Screening crystals of four elements by effective electron mass

Calculations with PBE in SIESTA 5.4.2 are used to find which of 9 crystals of four elements has an effective electron mass of 0.045 mₑ, within 0.010 mₑ. They are made for one candidate at a time. The structures used here are not relaxed with the present method but had been relaxed earlier with PBEsol. Earlier calculations give the minimum direct gap of every candidate. These values are collected in the following table.

```
candidate    structure  minimum direct gap (eV)
HfSi3Ge2N8          Pm                      2.7
SrHfAl2O6       P4/mmm                      2.8
Mg3GaInO6          R3m                      2.3
TaNbAl2O8           Cm                      3.8
LiHgPO4           Pnma                      1.9
Mg2ZrHfO6       P4/mmm                      1.1
MgZr2PbO6         Pmm2                      3.3
Al2Ga3InSb6         Cm                      0.3
TaNbAg2O6          R-3                      1.5
```

The choice is guided by what earlier results show for crystals of four elements: a larger minimum direct gap usually comes with a larger effective electron mass.

First we calculate Mg2ZrHfO6, which gives 0.245 mₑ.

This is too high, so the next candidate should have a smaller minimum direct gap: Al2Ga3InSb6, with a minimum direct gap of 0.3 eV. It gives 0.038 mₑ.

Its result lies within the tolerance of the target, so this is the crystal sought, found after two runs.